Calculations with PET-OMat-S in UPET are used to determine the biaxial strain in the (001) plane at which the volume per atom of HfTiFe2H2 (Amm2) equals 10.343 Å³, within 0.020 Å³. Calculations are available only at the following settings: -1.6, -0.8, 0, +0.8 and +1.6 %.

The search starts at -1.6 %, with a result of 10.186 Å³. It is known that stretching a crystal usually gives it more volume. As the value was too low, the search moved to 0 %, and the result was 10.351 Å³. This lies within the tolerance of the target value, and the search ends here.